Among 12 crystals that contain oxygen, we look for one whose effective electron mass is 0.45 mₑ, allowing 0.03 mₑ. Each candidate's effective electron mass is calculated in turn using PBE+D3 in CP2K 2026.2. Before these calculations, the structures were relaxed with PBE, which is not the method used for the values themselves. From earlier calculations, the band gap of each candidate is already known, and the values are listed below.

```
candidate,structure,band gap (eV)
CaGa4O7,C2/c,2.5
Al3GaO6,R3,4.5
Mg2ZnCdO4,Imm2,0.6
MgAl4SnO8,F-43m,1.5
SiCO4,Cc,6.4
SiGeSn2O8,I-4,1.3
LiZnP2HO7,P-1,4.5
AlInO3,R-3c,2.0
AlGaO3,R-3c,2.8
BaMgC2O6,R-3m,4.1
SrSn2PbO6,I-42m,1.2
SiGeN2O,Cm,3.4
```

To decide which candidate to try, we rely on earlier results for crystals that contain oxygen, in which those with a larger band gap mostly also have a larger effective electron mass. Beginning with AlInO3, we find an effective electron mass of 0.26 mₑ. Since the result is below the target, we turn to a crystal with a larger band gap, namely CaGa4O7 (2.5 eV). It gives 0.35 mₑ. A linear estimate based on the last two results gives a band gap of about 3.1 eV, and SiGeN2O, with 3.4 eV, is closest among the remaining candidates. Its result is 0.46 mₑ. This is the crystal we were looking for, so the search ends here after three runs.